The lattice parameter c of BeO (wurtzite) depends on the pressure. We look for the setting that gives 4.25 Å, within 0.01 Å. Each run uses LDA in ABINIT 10.8.3. We can run the calculation only at 0, 3, 6 and 12 GPa.

At 6 GPa the calculation gives 4.29 Å.

Here pressure usually shortens the lattice parameters. Our result is too high, so 12 GPa is the sensible next step. It yields 4.26 Å. The result is within the tolerance, so no further run is needed.